The question here: at what share of Cd replaced by Zn does the density of CdHgTeS (R3m) reach 6.703 g/cm³, within 0.005 g/cm³? We answer it with Stillinger-Weber calculations in LAMMPS 22 Jul 2025. In this set of calculations, runs are possible at 0, 33.3, 66.7 and 100 % and nowhere in between.

A first run at 66.7 % comes out at 6.678 g/cm³.

Too low so far. A second run at 0 %, to learn the direction, gives 6.736 g/cm³.

The last two runs, joined by a straight line, point to roughly 38 %. We take 33.3 %, the nearest option, which gives 6.706 g/cm³.

That is within the tolerance, so the search ends here after three runs.